Task: find which of 14 crystals that contain aluminium has a maximum zone-centre phonon frequency without LO shift of 364.0 cm⁻¹, within 4.0 cm⁻¹. The maximum zone-centre phonon frequency without LO shift is calculated for one candidate at a time with GFN1-xTB in tblite. Starting point: volume per atom per candidate, from earlier calculations.

\begin{tabular}{lr}
\hline
candidate & volume per atom (Å³) \\
\hline
AlGa3SbP3 (Pmm2) & 23.40 \\
Al4In3As3P4 (R3m) & 23.32 \\
Al4GaP5 (I-4) & 21.62 \\
Al2GaAsP2 (I-4m2) & 21.79 \\
AlGa2As3 (P3m1) & 23.21 \\
Al5InAs5P (Cm) & 22.21 \\
Al7Sb2P5 (R3m) & 22.29 \\
Al3SbAsP3 (Pmm2) & 22.64 \\
Al2GaIn2P5 (Cm) & 23.30 \\
Al2Ga2SbAs3 (P-4m2) & 23.87 \\
AlGa6As5P2 (Cm) & 23.23 \\
Al2GaAsP2 (Imm2) & 21.85 \\
Al2Ga6SbAs7 (P3m1) & 24.01 \\
Al7As3P4 (R3m) & 21.45 \\
\hline
\end{tabular}

In earlier results for crystals that contain aluminium, volumes per atom and maximum zone-centre phonon frequencies without LO shift mostly moved in opposite directions: a larger volume per atom, a lower maximum zone-centre phonon frequency without LO shift. This trend guides the selection here.

1. Run 1: Al2GaIn2P5, 397.3 cm⁻¹.
2. This is too high, so a crystal with a larger volume per atom is next: Al2Ga2SbAs3, with 23.87 Å³. It gives 362.2 cm⁻¹.

That matches the target of 364.0 cm⁻¹, so this crystal is the one sought. The search is complete after two runs.